Target: formation energy equal to -0.433 eV/atom within 0.030 eV/atom, among 8 crystals of space group Pa-3. Method PBEsol, code Quantum ESPRESSO, one candidate per run.

The mean nearest-neighbour distance of each candidate is known from earlier calculations:

```
candidate  mean nearest-neighbour distance (Å)
IrS2                                      2.34
SnSe2O6                                   1.76
PdAs2                                     2.46
NiP2                                      2.21
SnS2O6                                    1.61
PtSb2                                     2.68
PtP2                                      2.25
PdP2                                      2.25
```

The choice is guided by earlier results for crystals of space group Pa-3, where a larger mean nearest-neighbour distance mostly came with a higher formation energy. I started with SnSe2O6. Result: -1.088 eV/atom. That is below target. Next is PdAs2, with a larger mean nearest-neighbour distance of 2.46 Å. Result: -0.341 eV/atom. From a straight-line estimate the target should lie at a mean nearest-neighbour distance of about 2.37 Å. Next is IrS2 (2.34 Å), giving -0.439 eV/atom. This crystal meets the target within the tolerance. Total: three runs.